Target for ZrTiTe4 (P2/m): a volume per atom of 27.67 Å³, within 0.09 Å³. I change the biaxial strain in the (100) plane and calculate each setting with rev-vdW-DF2 in VASP 6.6.1. My runs have to be done at one of -2.4, -1.2, 0, +1.2 and +2.4 %.

Starting at 0 %, I get 28.12 Å³.

Result is too high. From physics, stretching a crystal usually gives it more volume. Next I ran -1.2 %, and it gave 27.67 Å³. Good enough: the result is within tolerance, and I made two runs in total.